We want the strain along [110] under uniaxial stress at which Fe2Co3Cu3 (P-4m2) has a density of 8.611 g/cm³, with a tolerance of 0.006 g/cm³. Each run is an EAM calculation in LAMMPS. Only the following settings can be used in a run: -2, -1, 0, +1 and +2 %.

Run 1 is at 0 % and gives 8.585 g/cm³. The next run uses −1 % and gives 8.615 g/cm³. This choice follows from two facts: the value so far is too low, and stretching a crystal usually lowers its density. This lies within the tolerance around the target, and the search is complete after two runs.